At which biaxial strain in the (0001) plane does the strain normal to the plane of SiGeN2 (R3m) come to -0.181 %, within 0.030 %? This question is answered here with LDA calculations in SIESTA 5.4.2. Only the settings -2, -1, +1 and +2 % were available for the runs.

At -1 %, the first calculation gives 0.150 %.

It is known that a crystal that is stretched in a plane usually gets thinner across it. As the current value was too high, this pointed towards +1 %, and that run returned -0.177 %. This value is sufficiently close to the target, and so no further runs were needed.